**Search over biaxial strain in the (100) plane for the in-plane stress of Hf5Nb3C8 (P4/mmm)**

For Hf5Nb3C8 (P4/mmm), the biaxial strain in the (100) plane is sought at which the in-plane stress equals -4.131 GPa to within 0.800 GPa. The runs are done with PET-MAD-S 1.6 in UPET 0.3.1. The available settings are limited to -1.5, -0.75, +0.75 and +1.5 %.

A first calculation at +1.5 % yields 7.485 GPa. It is known that more stretching needs more tensile stress. The value so far being too high, -0.75 % was chosen next and gave -3.940 GPa. The value is close enough to the target, so no further run is needed. The search took two runs.